### Searching crystals of four elements for a target minimum direct gap

We seek, among 12 crystals of four elements, a crystal whose minimum direct gap equals 0.847 eV to within 0.090 eV, calculating the minimum direct gap of each candidate in turn with SIESTA using LDA. The volume per atom of each candidate is known from earlier calculations and is listed in the following table.

| candidate | structure | volume per atom (Å³) |
|---|---|---|
| MgHg2PbTe4 | R3m | 36.1 |
| AlIn3As2P2 | C2 | 24.9 |
| ScGaIn2N4 | R3m | 11.3 |
| Zn2Cd4Te3Se3 | P3m1 | 27.8 |
| Cd5TeSe2S2 | I-4m2 | 27.1 |
| Al5Ga2Sb2As5 | R3m | 24.1 |
| LiGeBS4 | I-4 | 18.3 |
| AgBiSCl2 | Cmcm | 22.5 |
| ZnAg2GeS4 | I-4 | 20.6 |
| Mg2Zn3TeS4 | R3m | 21.6 |
| ZrHf2Pb3O9 | P4/mmm | 13.7 |
| AlIn4As3P2 | R3m | 25.5 |

The choice of candidates was guided by earlier results for crystals of four elements, in which a larger volume per atom is mostly accompanied by a smaller minimum direct gap.

The first calculation, for ScGaIn2N4, returns 1.443 eV. Because the last value is too high, LiGeBS4 is chosen next for its larger volume per atom of 18.3 Å³, yielding 2.661 eV. The value for LiGeBS4 departs from the target rather than approaching it, a reminder that the volume per atom is not the only factor involved. As the result exceeds the target, the search turns to a crystal with a larger volume per atom, namely MgHg2PbTe4 (36.1 Å³), and obtains 0.530 eV. As the result falls short of the target, the search turns to a crystal with a smaller volume per atom, namely Zn2Cd4Te3Se3 (27.8 Å³), and obtains 0.215 eV. Against expectation, Zn2Cd4Te3Se3 takes the search further from the target, showing that the volume per atom does not account for everything. Because the last value is too low, AgBiSCl2 is chosen next for its smaller volume per atom of 22.5 Å³, yielding 0.910 eV. The crystal thus satisfies the requirement, and the search concluded after five runs.